The question is at which biaxial strain in the (001) plane the mean nearest-neighbour distance of Mg2Pb3SeS4 (Imm2) reaches 2.767 Å, within 0.001 Å. Calculations with PET-MAD-S 1.6 in UPET answer it. Runs are available only at 0, +1, +2 and +3 %.

The first run, at 0 %, gives 2.749 Å. So far the result is too low. Because stretching a crystal usually moves its atoms apart, the search moved to +1 %. That run gave 2.755 Å.

A straight line through the last two runs reaches the target at about +3.0 %. The nearest available setting is +3 %. It gives 2.767 Å. The search finished after three runs. The last result is within the tolerance.